This search looks for a crystal with a mean nearest-neighbour distance of 2.719 Å, within 0.030 Å, among 10 crystals that contain aluminium. The mean nearest-neighbour distance is calculated with PET-OMAD-S in UPET, one candidate at a time.

The table below gives the known mean atomic mass of each candidate.

```
candidate,mean atomic mass (u)
AlB4SbAs4 (Cm),49.17
AlCN2 (P6_3/mmc),16.75
AlTlSb2 (P-4m2),118.72
ScAlN2 (C2),24.99
Al4GaSb5 (Imm2),78.65
Ti3Al (P6_3/mmc),42.65
Al8SbAs6P (Pmm2),51.13
ScAl2GaN4 (Pm),28.08
ScAlBi2O6 (P4/mmm),58.59
AlIn2P3 (Imm2),58.26
```

For crystals that contain aluminium, earlier results show a trend. Where the mean atomic mass is higher, the mean nearest-neighbour distance is mostly larger. The choice of candidates follows this trend.

The first candidate is AlB4SbAs4. Its mean nearest-neighbour distance comes out as 2.124 Å.

The value is too low. Al4GaSb5 is calculated next, because its mean atomic mass of 78.65 u is higher. The result is 2.657 Å.

The value falls short of the target. A crystal with a higher mean atomic mass is chosen next: AlTlSb2, at 118.72 u. It gives 2.728 Å.

This crystal is the one that was looked for. The search ends here.